Using PBEsol in GPAW 26.7.0, we look for the pressure at which CaCuSnO4 (I4mm) reaches a mean nearest-neighbour distance of 2.0336 Å, allowing 0.0009 Å either way. The available settings are 0, 1.5, 3 and 6 GPa, and no others can be run.

We start at 0 GPa and get 2.0428 Å.

We know that pressure usually brings the atoms closer together. With the current value too high, that points toward 3 GPa, which comes out at 2.0330 Å.

With that, the result is inside the tolerance and no further runs are needed.

Interpolating between the runs, we would expect exactly 2.0336 Å at about 2.82 GPa.